Finding the thickness of a hydrogen-capped film with (111) faces that gives Si (diamond) a target electron affinity

At which thickness of a hydrogen-capped film with (111) faces does Si (diamond) attain an electron affinity of 3.83 eV, within 0.02 eV? PBE calculations in ABINIT address this. Before the present calculations, each structure was relaxed with r2SCAN. We considered exclusively the values 6.3, 9.4, 12.6 and 15.7 Å.

Initially, at 9.4 Å, the value is 3.67 eV.

This is too low, and one run does not indicate the direction, so a second run at 15.7 Å follows. It gives 3.82 eV. Since this matches the target of 3.83 eV within the tolerance, no further runs are needed.